For ZnCdTe2 (P-4m2), the share of Te replaced by Se is varied until the density is within 0.01 g/cm³ of 5.25 g/cm³. The runs use PBE in VASP. Results can be obtained for 0, 25, 50, 75 and 100 %, and for no setting in between or beyond.

The search begins at 25 %, which gives 5.45 g/cm³. Since the result is too high and the direction of change is unknown from one point, a run at 0 % is added. It yields 5.49 g/cm³. The previous step went in the wrong direction, so 75 % is tried instead, with the result 5.33 g/cm³. Continuing in the same direction, the next run is at 100 % and yields 5.25 g/cm³. This meets the target within the tolerance. The search ends after four runs.